The aim was to find the biaxial strain in the (100) plane for which the band gap of ZnCoSiO4 (Imma) equals 0.336 eV within 0.004 eV. All runs used LDA in CP2K. These calculations were performed on structures relaxed earlier with PBEsol. Calculations are available only at the following settings: -2, -1, 0 and +2 %.

An initial calculation at 0 % yields 0.314 eV.

This lies below the target. A second run at −1 %, needed to determine the direction of change, yields 0.335 eV.

With the target of 0.336 eV reproduced within the tolerance, the search is complete.